Among 10 crystals that contain oxygen, the search is for a crystal with a band gap of 2.559 eV, within 0.100 eV, and the candidates are taken one by one and calculated with N12 using VASP 6.6.1.

As a starting point, the table below collects the formation energy of each candidate, as obtained in earlier calculations.

```
candidate                  formation energy (eV/atom)
BaSiO3 (cubic perovskite)                       -2.54
ScAuO2 (P6_3/mmc)                               -2.16
BaZn3O4 (Cmmm)                                  -1.51
As2SeO2 (I4/mmm)                                -0.48
BeCu3O4 (P-43m)                                 -0.93
Zr2SiGeO8 (I-4)                                 -2.86
BaGeO3 (cubic perovskite)                       -2.13
ZrTiZn2O6 (R3)                                  -2.44
Ca3V2O8 (C2/m)                                  -2.75
Pb2SO (Pmma)                                    -0.53
```

Previous results for crystals that contain oxygen suggest an opposing trend: where the formation energy is higher, the band gap is mostly smaller, and the search draws on this.

For the first candidate, BaZn3O4, the result is 0.641 eV. This falls short of the target, and the search therefore turns to a crystal with a lower formation energy, namely BaSiO3 (-2.54 eV/atom). Its result is 2.057 eV. The result is too low, so a candidate with a lower formation energy is needed, and Zr2SiGeO8, at -2.86 eV/atom, gives 4.272 eV. Drawing a straight line through the two most recent results places the target near a formation energy of -2.61 eV/atom, so Ca3V2O8, the closest of those left at -2.75 eV/atom, is calculated next and yields 3.333 eV. Across the four runs carried out, no crystal met the requirement. The guiding rule and the values already obtained indicate that the desired formation energy should lie between -2.75 eV/atom and -2.54 eV/atom, and because none of the untried candidates falls inside these bounds, the search was brought to an end. The nearest value was found for BaSiO3, namely 2.057 eV.